Search of crystals of space group P6/mmm for a set value of density

Which of 10 crystals of space group P6/mmm has a density of 19.74 g/cm³, within 0.70 g/cm³? To answer this, the density is calculated for one candidate at a time with LDA in the unnamed code. Each candidate is listed below together with its mean atomic mass, which is already known.

```
candidate  mean atomic mass (u)
NaHg2                       141
ZrB2                         38
W                           184
Pd                          106
Na                           23
Li2Pt                        70
MgB2                         15
CoSn                         89
Ti                           48
Re                          186
```

Earlier results for crystals of space group P6/mmm show that those with a higher mean atomic mass mostly have a higher density. This trend, which holds for crystals of space group P6/mmm, guides the choice of candidates.

For Re, the first candidate, the density comes out at 21.24 g/cm³. This is too high, so the next candidate has a lower mean atomic mass: W, with 184 u. It gives 19.37 g/cm³. The crystal sought has therefore been found, after two runs.